The aim is to find the biaxial strain in the (11-20) plane that brings the band gap of Zn2CdS3 (P3m1) to 1.42 eV, with a tolerance of 0.02 eV. Runs were done with LDA in SIESTA 5.4.2. It should be kept in mind that calculations are possible at 0, +0.8, +1.6 and +2.4 % and at no other settings.

The first run, at 0 %, gives 1.61 eV. The first run was made at an extreme of the available settings, and its result was too high. Only settings on one side therefore remain, so +1.6 % was tried next. This gave 1.42 eV. The target of 1.42 eV is thus met within tolerance, and the search stops here.